At what share of Al replaced by In does the lattice parameter a of AlN (rock salt) come to 4.04 Å, within 0.03 Å? To answer this, we carried out PBEsol calculations with GPAW. The setting can take only the values 0, 25, 50, 75 and 100 %, and no other values were available for the calculations.

A first run at 50 % gives 4.41 Å. This lies above the target. To learn in which direction the value changes, a second run was made at 25 %, giving 4.25 Å. This moved toward the target but fell short of it. Going further, to 0 %, gives 4.05 Å. With this, the target of 4.04 Å is met within the tolerance, and the search is finished after three runs.